At which share of Ti replaced by Hf does the lattice parameter b of ZrTi3O8 (C2/m) reach 6.493 Å, within 0.020 Å? This is determined here through optB88-vdW calculations in SIESTA 5.4.2. Calculations are available only at the following settings: 0, 33.3, 66.7 and 100 %.

Starting at 66.7 %, the value obtained is 6.373 Å. This is too low. As a single run does not show which direction to take, a second run is made at 100 %. It gives 6.492 Å. With this result inside the tolerance, the search stops.